The goal is to find the pressure at which the density of TiSe2 (CdI2 type) comes to 5.60 g/cm³, give or take 0.03 g/cm³. The tool for this is r2SCAN+D3(BJ), run in VASP. Runs were possible at a fixed set of values, namely 0, 1.5, 3 and 6 GPa.

At 0 GPa, the first calculation yields 5.23 g/cm³. The value stands too low at this point. Because pressure raises the density, the right move is clear. The search goes to 1.5 GPa. There it finds 5.44 g/cm³. Following a straight line through the last two points leads to about 2.6 GPa. The nearest setting on offer is 3 GPa, and it yields 5.60 g/cm³. The value falls within the tolerance. With three runs, the search is complete.